**Which of the crystals that contain manganese has the target elastic constant C33?**

We look for a crystal with an elastic constant C33 of 66.2 GPa, give or take 8.0 GPa, among 14 crystals that contain manganese. The elastic constant C33 is computed for one candidate after another, with MACE-MPA-0 in MACE. Earlier calculations give the volume per atom of each candidate, listed below.

| candidate | volume per atom (Å³) |
|---|---|
| Mn2Co2SiGe (P-6m2) | 11.96 |
| Mn5CdS (P4/mmm) | 13.89 |
| Mn2N (P-31m) | 9.80 |
| Ba2MnSnO6 (P-3m1) | 15.69 |
| MnFe7Ni5Ir (P4mm) | 11.67 |
| MnFeCo3Ni3 (R-3m) | 11.29 |
| TaNbMnCr3 (R3m) | 13.72 |
| LaMn2Ge2C (P4/mmm) | 15.21 |
| MnZnSe2 (P-6m2) | 23.70 |
| MnCoNi6 (P4/mmm) | 11.22 |
| Mn2CoNi (P4/mmm) | 12.27 |
| Li2Ta3MnO8 (R3m) | 11.98 |
| Mn2Ni3Au3 (P-4m2) | 14.45 |
| CaMn2Ga2 (I4/mmm) | 18.59 |

For crystals that contain manganese, earlier calculations suggest that the volume per atom and the elastic constant C33 tend to move in opposite directions: a larger volume per atom mostly means a lower elastic constant C33. That guides which candidate to try.

The first candidate is MnCoNi6, and its elastic constant C33 comes out as 284.2 GPa. The value lies above the target, and CaMn2Ga2, whose volume per atom of 18.59 Å³ is larger, is tried next. The result is 113.5 GPa. The result is too high, so the next volume per atom should be larger. MnZnSe2 has 23.70 Å³. It gives 62.4 GPa. So this is the one, and no further candidates need checking.